Target: a surface energy of 0.34 J/m² for NiTe2 (CdI2 type), to within 0.01 J/m². Variable: thickness of a film with (10-10) faces. Calculations: PBE, VASP 6.6.1. Calculations are available only at 6.6, 10, 13.3 and 16.6 Å.

At 10 Å, the calculation yields 0.40 J/m². This is too high. The direction of the dependence is not yet known, so a second run is made at 16.6 Å. It gives 0.44 J/m². The change went against the target, so the next setting, 6.6 Å, lies on the other side. It gives 0.35 J/m². The target is reached at 6.6 Å (0.35 J/m²) in three runs.